# Minimum direct gap across crystals with the rock-salt structure: a screening study

One candidate at a time, the minimum direct gap of 10 crystals with the rock-salt structure is calculated with G0W0@PBE in ABINIT until one lies within 0.2 eV of 3.6 eV. The crystal structures had been relaxed with PBEsol before these calculations. For every candidate, the known mean atomic mass is given in the following table.

```
candidate	mean atomic mass (u)
CaS	36.1
MgO	20.2
CaO	28.0
NaCl	29.2
NaI	74.9
NaF	21.0
AgBr	93.9
CsCl	84.2
NaBr	51.4
TlCl	119.9
```

Guiding the choice is a trend seen in earlier results for crystals with the rock-salt structure, where a higher mean atomic mass mostly goes with a smaller minimum direct gap. The search opens with MgO, which gives 7.2 eV. With the result too high, CsCl is chosen for its higher mean atomic mass of 84.2 u. It yields 7.6 eV. Moving away from the target, the result for CsCl goes against the rule of thumb, and the mean atomic mass is evidently not all that counts. The search goes on. With the result too high, TlCl is chosen for its higher mean atomic mass of 119.9 u. It yields 3.7 eV. Its value matches the target of 3.6 eV within the tolerance, so the search ends here.